Search among crystals with the antifluorite structure for a set band gap

Question: which of 10 crystals with the antifluorite structure has a band gap of 5.21 eV, within 0.10 eV? The band gap is calculated for one candidate at a time, with MS2 in GPAW. Candidates with their known mean atomic mass:

```
candidate  mean atomic mass (u)
Mg2Ge                        40
Mg2Sn                        56
In2Au                       142
Li2O                         10
Rh2P                         79
Cu2C                         46
K2Te                         69
Ag2S                         83
Li2Se                        31
Mg2Si                        26
```

Among crystals with the antifluorite structure, a higher mean atomic mass mostly goes with a smaller band gap, according to earlier results. The choice follows this.

1. Beginning with Ag2S gives 0.00 eV.
2. The result lies below the target. The next candidate therefore has a lower mean atomic mass: Li2O, at 10 u, which gives 5.26 eV.

Match found. The search ends with this crystal.